Matching a wanted density within a set of crystals that contain silicon

Which of 10 crystals that contain silicon has a density of 7.27 g/cm³, within 0.40 g/cm³? The density is calculated for one candidate at a time, with PBEsol in Quantum ESPRESSO.

The mean atomic mass is known for all candidates. It is listed below.

```
candidate,structure,mean atomic mass (u)
CaSi2,I4/mmm,32.08
BaHfIr6Si4,P6/mmm,131.79
Ca3SiN,Pm-3m,32.47
CaSiBN,P4/nmm,23.25
SiSe2,rutile,62.01
HfTi7Si7Ge,Pm,48.92
NiPdSi,P6_3/mmc,64.40
PtSi,I-4m2,111.58
SrGaSiH,P3m1,46.61
Cu3Si,I4/mmm,54.68
```

For crystals that contain silicon, earlier results link the mean atomic mass and the density. A higher mean atomic mass mostly means a higher density. The choice of candidates follows this rule. For BaHfIr6Si4, the first candidate, the calculated density is 13.48 g/cm³. The result is above the target. The next choice is SiSe2, with a lower mean atomic mass of 62.01 u. It gives 4.96 g/cm³. The value falls short of the target. NiPdSi, whose mean atomic mass is higher at 64.40 u, is calculated next. It gives 8.73 g/cm³. The screening stops here with no hit. By the guiding rule and the data so far, the mean atomic mass of the wanted crystal should lie between 62.01 u and 64.40 u. Among the untried candidates, none has a mean atomic mass in this window. The closest value came from NiPdSi: 8.73 g/cm³.